A target mean nearest-neighbour distance among crystals with the rock-salt structure

Target: a mean nearest-neighbour distance of 2.90 Å, within 0.02 Å, among 11 crystals with the rock-salt structure. Each candidate is calculated with TPSS in VASP, one after the other. The table below gives the known mean atomic mass for every candidate.

| candidate | mean atomic mass (u) |
|---|---|
| SnSe | 98.8 |
| ZrSe | 85.1 |
| KH | 20.1 |
| SrS | 59.8 |
| TiP | 39.4 |
| ScP | 38.0 |
| TbSe | 119.0 |
| PbS | 119.6 |
| PbSe | 143.1 |
| LaO | 77.5 |
| GeSe | 75.8 |

Among crystals with the rock-salt structure, a higher mean atomic mass mostly goes with a larger mean nearest-neighbour distance, according to earlier results. This guides the choice of candidates.

The first candidate is LaO, with a mean nearest-neighbour distance of 2.57 Å. With the value too low, PbS follows, with a higher mean atomic mass of 119.6 u. It yields 2.99 Å. From the last two results, a linear estimate puts the target at about 110.6 u in mean atomic mass. Among those left, TbSe is nearest at 119.0 u, and its result is 2.91 Å. This crystal meets the target of 2.90 Å, found after three runs.